# Finding the strain along [001] under uniaxial stress that gives TaNb3CN3 (Pmm2) the wanted volume per atom

For TaNb3CN3 (Pmm2), we search for the strain along [001] under uniaxial stress that gives a volume per atom of 10.74 Å³ within 0.01 Å³, calculating each setting with PET-OMAD-S in UPET. Keep in mind that calculations are available only at -1, -0.5, 0, +0.5 and +1 %, so the answer has to be one of these settings.

The first run, at 0 %, gives 10.80 Å³. So far the result is too high. Recall that stretching a crystal usually gives it more volume. Following that, we try −0.5 % next and obtain 10.77 Å³. Fitting a straight line to the last two results suggests −1.00 %. Rounding to the nearest available setting, we run −1 % and get 10.74 Å³. This meets the target of 10.74 Å³ within the tolerance, so no further runs are needed.

Below, the runs described above are listed in the order in which they were carried out.

| strain (%) | volume per atom (Å³) |
|---|---|
| 0 | 10.80 |
| −0.5 | 10.77 |
| −1 | 10.74 |